## Searching crystals of space group Cm that contain tellurium for a target density

The aim was to identify which of 9 crystals of space group Cm that contain tellurium had a density of 6.1 g/cm³ within 0.1 g/cm³. Candidates were calculated one after the other with PBEsol in the unnamed plane-wave code.

The previously known mean atomic mass of the candidates is tabulated below.

| candidate | mean atomic mass (u) |
|---|---|
| Mg3HgTeS3 | 62.2 |
| Cu2HgGeTeSeS2 | 83.9 |
| Ge2BiSbTeSe4 | 102.2 |
| Cu2HgSnTeSeS2 | 89.6 |
| Cu2GeTe3 | 97.1 |
| YScAsTe | 84.1 |
| Ge2Bi2Te5 | 133.5 |
| Cu2HgSiTeSeS2 | 78.3 |
| ZnCdHg4Te6 | 145.5 |

Previous results on crystals of space group Cm that contain tellurium showed the mean atomic mass and the density mostly rising together, those with a higher mean atomic mass having a higher density. This guided the search.

First, 6.3 g/cm³ was obtained for Cu2HgSnTeSeS2. Since the value exceeded the target, the next candidate was chosen with a lower mean atomic mass. The calculation for Cu2HgGeTeSeS2 (83.9 u) yielded 6.3 g/cm³. As the result was too high, Cu2HgSiTeSeS2 followed, with a lower mean atomic mass of 78.3 u. It gave 6.0 g/cm³. This crystal was therefore identified as the one sought, and the search ended after three runs.